**Strain along [100] under uniaxial stress as a handle on the band gap of SnSiO4 (Cmmm)**

We look for the strain along [100] under uniaxial stress at which SnSiO4 (Cmmm) has a band gap of 3.789 eV, within 0.010 eV, using G0W0@LDA in ABINIT 10.8.3. All calculations start from structures relaxed with PBE. Runs are possible only at the following settings: -1, -0.5, 0, +0.5 and +1 %.

The first run, at 0 %, gives 3.841 eV. The value is above the target. Since one run gives no direction, we try -1 % next, which gives 3.946 eV.

A linear estimate from the last two runs puts the target near +0.50 %. We run at +0.5 %, the closest setting available, and get 3.789 eV. This is within the tolerance, so the search ends here.